## Which of the films with (11-20) faces had the wanted ionisation energy

To find which of 10 films with (11-20) faces reached an ionisation energy of 6.496 eV, within 0.050 eV, candidates were calculated singly with r2SCAN in VASP.

Previous calculations supplied the starting point, namely the band gap of each candidate, listed here.

```
candidate           crystal structure    film  band gap (eV)
La2ZnNiO6(11-20)                  R-3   8.2 Å          0.742
Al4GaSb2As3(11-20)                R3m   8.3 Å          1.196
MgO(11-20)                   wurtzite  16.5 Å          3.833
Al2InAs3(11-20)                  P3m1   8.2 Å          1.529
MgCdSe2(11-20)                   R-3m   7.9 Å          0.999
InP(11-20)                   wurtzite   6.3 Å          1.563
AlGaAsN(11-20)                    R3m   5.4 Å          0.610
Si4C(11-20)                       R3m   3.5 Å          0.805
SrAgAs(11-20)                P6_3/mmc   6.7 Å          0.146
CaClF(11-20)                 P6_3/mmc   3.9 Å          6.176
```

Previous calculations on films with (11-20) faces had shown a tendency for the ionisation energy to be higher when the band gap was larger. That tendency guided which candidate came next.

The calculation for Al2InAs3(11-20), the first candidate, gave 5.495 eV.

That was too low, so the next candidate had a larger band gap: MgO(11-20), with 3.833 eV. It gave 5.862 eV.

The result fell short, so a crystal with a larger band gap came next. CaClF(11-20), at 6.176 eV, gave 8.390 eV.

Here the trail went cold. The wanted crystal, going by the results and the rule that had shaped the search, needed a band gap between 3.833 eV and 6.176 eV. Every candidate still waiting to be tried fell outside those bounds. Of all the crystals computed, MgO(11-20)'s value of 5.862 eV had been the closest.